The target is a maximum zone-centre phonon frequency without LO shift of 585.3 cm⁻¹, within 10.0 cm⁻¹, among 10 crystals of space group Pm-3m. Each candidate's maximum zone-centre phonon frequency without LO shift is calculated in turn with PBEsol in the unnamed plane-wave code.

For each candidate, the bulk modulus is known from previous calculations:

| candidate | bulk modulus (GPa) |
|---|---|
| Hf3TaC4 | 274.2 |
| Zr3HfN4 | 274.3 |
| Sc3ZrN4 | 231.6 |
| Sr3NiO4 | 101.9 |
| Ca3GeAs | 34.9 |
| Lu4O | 73.7 |
| Zr3HfCN3 | 266.2 |
| Ti4BN3 | 270.6 |
| La3YO | 57.8 |
| Ti3NbN4 | 310.1 |

In earlier results for crystals of space group Pm-3m, the maximum zone-centre phonon frequency without LO shift was mostly higher where the bulk modulus was higher. I took this as the guide for the search. The search begins with Ca3GeAs, whose maximum zone-centre phonon frequency without LO shift is 316.4 cm⁻¹. Since the value is too low, the next choice is Sc3ZrN4, whose bulk modulus is higher at 231.6 GPa. The result is 530.9 cm⁻¹. A straight line through the last two results puts the target at a bulk modulus of about 281.5 GPa. Of those left, Zr3HfN4 comes nearest (274.3 GPa), and it gives 509.1 cm⁻¹. Against the rule of thumb, Zr3HfN4 moved the value away from the target. The bulk modulus evidently does not decide alone. I continued from there. Since the value is too low, the next choice is Ti3NbN4, whose bulk modulus is higher at 310.1 GPa. The result is 583.4 cm⁻¹. This crystal is the one being sought, so the search ends after four runs.